The estimated Vickers hardness of crystals that contain aluminium: a search for a given value

Calculations with GFN1-xTB in tblite were made, one candidate at a time, to find which of 10 crystals that contain aluminium reached an estimated Vickers hardness of 12.94 GPa, within 0.05 GPa.

Values of the mean nearest-neighbour distance for all candidates came from earlier calculations and are shown below.

```
candidate    structure  mean nearest-neighbour distance (Å)
GaAlAs2           P3m1                                 2.44
AlB5As2P4         P3m1                                 1.97
Al4SbAsP2          I-4                                 2.39
Al8As5P3          Amm2                                 2.39
Al3Ga3As4P2         P1                                 2.40
Al4AsP3             Cm                                 2.39
Al5BP6              Cm                                 2.26
Al5Ga3As7P          Cm                                 2.42
AlGa3InAsP4         Cm                                 2.42
AlGa2As3         I-4m2                                 2.46
```

In selecting candidates, I relied on the trend found earlier for crystals that contain aluminium: those with a larger mean nearest-neighbour distance mostly showed a lower estimated Vickers hardness.

1. First, Al5BP6 was calculated, with a result of 5.80 GPa.
2. This was too low, so a crystal with a smaller mean nearest-neighbour distance was tried next: AlB5As2P4, with a mean nearest-neighbour distance of 1.97 Å. It gave 12.93 GPa.

It was thus the crystal the search had aimed at, and no further candidates were examined.